It is to be determined at which pressure the change in volume per atom of ZnCu2GeTe4 (I-4) reaches -6.73 %, within 0.30 %. This is answered by calculations with r2SCAN in VASP. Runs are restricted to the settings 1.5, 3, 4.5 and 6 GPa.

A first calculation at 3 GPa yields -4.82 %. The value obtained so far lies above the target. To determine the direction in which to proceed, a run at 6 GPa is added, and -8.55 % is obtained.

A straight line through the last two runs reaches the target at about 4.5 GPa. The nearest available setting, 4.5 GPa, is used next and gives -6.78 %. The search therefore ends, the target of -6.73 % having been reached within the tolerance after three runs.

The runs described in this section are collected below in the sequence in which they were made.

| pressure (GPa) | change in volume (%) |
|---|---|
| 3 | -4.82 |
| 6 | -8.55 |
| 4.5 | -6.78 |